**Screening crystals of space group Pm-3m for a target mean nearest-neighbour distance**

Which of 9 crystals of space group Pm-3m has a mean nearest-neighbour distance of 2.1862 Å, within 0.0200 Å? The mean nearest-neighbour distance is calculated for one candidate at a time, with MACE-MPA-0+D3(BJ) in MACE 0.3.16. All candidates have a known mean atomic mass. The table gives these values.

| candidate | mean atomic mass (u) |
|---|---|
| Li3AgCl4 | 33.81 |
| CaSn3Se3S | 83.15 |
| K3AuO | 66.05 |
| Ba3SbN | 109.55 |
| Sc3AlN4 | 27.23 |
| Sr3SnO | 79.51 |
| Ca3ZnO4 | 31.20 |
| Ca3SiO | 32.86 |
| Ba4TeSe3 | 114.23 |

Earlier results for crystals of space group Pm-3m show a trend. Those with a higher mean atomic mass mostly have a larger mean nearest-neighbour distance. We use this to guide the choice.

The first candidate is Ba4TeSe3. Its mean nearest-neighbour distance comes out at 3.3517 Å. Since the value is too high, we move to a lower mean atomic mass. The candidate is Sc3AlN4 (27.23 u), which gives 2.1976 Å. This crystal meets the target. The search took two runs.